This search looks among 15 crystals of space group P1 for one with a density of 3.792 g/cm³, within 0.100 g/cm³. Candidates are calculated one by one with PBE+D3(BJ) in GPAW 26.7.0.

The following table lists the candidates with their mean atomic mass, known beforehand.

| candidate | mean atomic mass (u) |
|---|---|
| AlGa6InAs4P4 | 61.48 |
| SnSeS | 76.58 |
| SbI3Cl3F5 | 58.65 |
| TaNbW2S8 | 74.83 |
| YTaIBr7 | 95.61 |
| SbAsP2 | 64.66 |
| ZrBr3Cl | 73.28 |
| HfTiBrCl7 | 55.44 |
| Ga3InSe4 | 79.98 |
| Bi3As5O12 | 59.68 |
| ZrHfBr7Cl | 86.45 |
| Mo3Se2S4 | 63.78 |
| NbWMoS6 | 62.78 |
| Se5S4 | 58.12 |
| Se2S7 | 42.48 |

Among crystals of space group P1, a higher mean atomic mass mostly goes with a higher density. This follows from earlier results and guides the search. Se2S7 is the first candidate. It gives 3.016 g/cm³. The value falls short of the target. Se5S4, whose mean atomic mass is higher at 58.12 u, is calculated next. It gives 4.092 g/cm³. A straight line through the last two results puts the target at a mean atomic mass of about 53.76 u. Of the candidates left, HfTiBrCl7 comes nearest, with 55.44 u. It gives 3.457 g/cm³. The search is complete, and it found nothing. Following the search rule, the wanted crystal should have a mean atomic mass from 55.44 u to 58.12 u. Not one of the untried candidates lies in this span. Over three runs, the closest value was 4.092 g/cm³, for Se5S4.